The task is to find, among 15 crystals that contain nickel, one whose longitudinal speed of sound is 5.586 km/s within 0.020 km/s. The longitudinal speed of sound comes from MEAM calculations in LAMMPS, run for one candidate at a time.

Earlier calculations give the mean nearest-neighbour distance for every candidate, listed below.

| candidate | structure | mean nearest-neighbour distance (Å) |
|---|---|---|
| CoNi2 | CdI2 type | 2.49 |
| FeCoNi6 | Pmm2 | 2.48 |
| FeCoNi2 | Pmm2 | 2.50 |
| MnFeCo2Ni4 | Pmm2 | 2.50 |
| Fe3CoNi8 | C2/m | 2.51 |
| FeCo4Ni3 | P-4m2 | 2.50 |
| Mn2CoNi | Pmmm | 2.53 |
| Al5CoNi4 | P4/mmm | 2.48 |
| MnFeCo2Ni4 | C2/m | 2.51 |
| Ni5Pd | P2/m | 2.51 |
| Ni2Pd | I4/mmm | 2.54 |
| CoNi | P4/mmm | 2.50 |
| MnFe3Ni12 | P4/mmm | 2.51 |
| MnFe2Ni9 | P-3m1 | 2.50 |
| Co7Ni | Pmm2 | 2.49 |

The choice follows a trend seen in earlier results for crystals that contain nickel: those with a larger mean nearest-neighbour distance mostly have a lower longitudinal speed of sound.

I started with Fe3CoNi8 and got a longitudinal speed of sound of 6.056 km/s. The result is above the target, so I moved to a crystal with a larger mean nearest-neighbour distance, namely Ni2Pd at 2.54 Å. It gives 5.335 km/s. The straight line through the two most recent results crosses the target at a mean nearest-neighbour distance of about 2.53 Å. Mn2CoNi, at 2.53 Å, is the closest candidate left and gives 5.584 km/s. This is close enough to 5.586 km/s, and the search ends here after three runs.